Which biaxial strain in the (100) plane gives Al5Cu3Ag2 (Cm) the volume per atom we want?

Using PET-OMAD-S in UPET, I look for the biaxial strain in the (100) plane at which the volume per atom of Al5Cu3Ag2 (Cm) equals 14.742 Å³, within 0.020 Å³. I can only run the calculations at -2.4, -1.6, -0.8 and 0 %, so the answer must be picked from these settings.

The first calculation is at 0 %. It gives 15.021 Å³. The value so far is too high. Since stretching a crystal usually gives it more volume, I know which side to search on, and I try -1.6 % next. It gives 14.749 Å³. This meets the target of 14.742 Å³ within the tolerance, and the search stops.